## Effective hole mass of crystals of space group P-3m1: locating a target value

Which of the 11 crystals of space group P-3m1 has an effective hole mass of 1.01 mₑ, within 0.10 mₑ, is found by calculating candidates in turn with PBE in VASP 6.6.1. Previous calculations provide the band gap of all candidates. They are collected in the following table.

```json
[
  {"candidate": "NaAu3O2", "band gap (eV)": 1.372},
  {"candidate": "LaLuSc2O6", "band gap (eV)": 3.111},
  {"candidate": "SrMg2As2", "band gap (eV)": 1.342},
  {"candidate": "NaLiAg2Te2", "band gap (eV)": 0.537},
  {"candidate": "Na2GaCoO4", "band gap (eV)": 1.011},
  {"candidate": "SrMg2P2", "band gap (eV)": 1.454},
  {"candidate": "Sr2MnSnO6", "band gap (eV)": 1.515},
  {"candidate": "SrMg2Bi2", "band gap (eV)": 0.412},
  {"candidate": "SrMg2Sb2", "band gap (eV)": 0.981},
  {"candidate": "Ba2SrSn3O9", "band gap (eV)": 0.527},
  {"candidate": "BaSr2Sn3O9", "band gap (eV)": 0.773}
]
```

In earlier results for crystals of space group P-3m1, the band gap and the effective hole mass mostly rise together: a larger band gap, a larger effective hole mass. This trend guides the search among the candidates.

First candidate: SrMg2Bi2, with 0.08 mₑ. Too low. Next is a crystal with a larger band gap, namely BaSr2Sn3O9 (0.773 eV), which gives 1.03 mₑ. With 1.03 mₑ, BaSr2Sn3O9 fulfils the condition after two runs.